### Searching crystals of space group P-6m2 that contain oxygen for a wanted density

Our task is to find, among 8 crystals of space group P-6m2 that contain oxygen, a crystal whose density is 4.723 g/cm³, within 0.100 g/cm³. We use MACE-MPA-0+D3(BJ) in MACE 0.3.16 and calculate one candidate after another. Here is the mean atomic mass of each candidate, which is already known:

```json
[
  {"candidate": "MgIn2SiO6", "mean atomic mass (u)": 37.80},
  {"candidate": "Lu2ScAlO6", "mean atomic mass (u)": 51.79},
  {"candidate": "Sc2GaInO6", "mean atomic mass (u)": 37.04},
  {"candidate": "MgAl2SiO6", "mean atomic mass (u)": 20.23},
  {"candidate": "Hf2SO", "mean atomic mass (u)": 101.26},
  {"candidate": "MgGa2SiO6", "mean atomic mass (u)": 28.78},
  {"candidate": "Ga2InCuO4", "mean atomic mass (u)": 47.73},
  {"candidate": "TiSi3O8", "mean atomic mass (u)": 21.68}
]
```

Here is a helpful pattern from earlier results: among crystals of space group P-6m2 that contain oxygen, the mean atomic mass and the density mostly rise together. So we let the mean atomic mass guide our choice.

For Ga2InCuO4, the first one we try, the density is 6.531 g/cm³.

We are above the target, which points to a lower mean atomic mass. The next candidate is MgGa2SiO6, with a mean atomic mass of 28.78 u, and it gives 4.655 g/cm³.

So this is the crystal we were looking for, and the search stops here after two runs.